For Ta3NbO10 (Amm2), the aim is a density of 5.398 g/cm³, within 0.010 g/cm³, by adjusting the biaxial strain in the (001) plane. Each run is calculated with PBEsol in VASP. Runs could be performed at -1.6, -0.8, 0, +0.8 and +1.6 % and at no other settings.

The first run, at 0 %, gives 5.460 g/cm³.

Since stretching a crystal usually lowers its density and the present value is too high, +0.8 % is the natural next setting. It yields 5.404 g/cm³.

The search thus ends after two runs, the target of 5.398 g/cm³ being met within the tolerance.